The aim is to find, among 16 crystals of space group R3m, one with a maximum zone-centre phonon frequency without LO shift of 431.0 cm⁻¹, within 20.0 cm⁻¹. Candidates are calculated one by one with r2SCAN in VASP 6.6.1.

The volume per atom of every candidate is known from earlier calculations:

| candidate | volume per atom (Å³) |
|---|---|
| Ga4SbAsP2 | 22.889 |
| Al3Ga2As3P2 | 21.826 |
| GaInSb2 | 32.072 |
| Hg2TeSe | 32.612 |
| GaBP2 | 15.816 |
| In4SbAsP2 | 28.657 |
| Au3AsS3 | 22.009 |
| MgHfO3 | 13.762 |
| Al2SbAs | 26.117 |
| GaSiP | 20.176 |
| Cu3AsSe3S | 20.602 |
| Lu2O3 | 14.318 |
| AlBSb2 | 23.827 |
| GaBSbAs | 20.518 |
| Al4GaAsP4 | 20.895 |
| AlInAsP | 24.259 |

Within crystals of space group R3m, earlier results indicate that the maximum zone-centre phonon frequency without LO shift is mostly lower where the volume per atom is larger. This guides which candidate comes next. The first candidate is In4SbAsP2, with a maximum zone-centre phonon frequency without LO shift of 318.8 cm⁻¹. Since the result lies below the target, AlInAsP comes next, with a smaller volume per atom of 24.259 Å³. Its value is 419.2 cm⁻¹. After two runs, AlInAsP gives 419.2 cm⁻¹, meeting the target.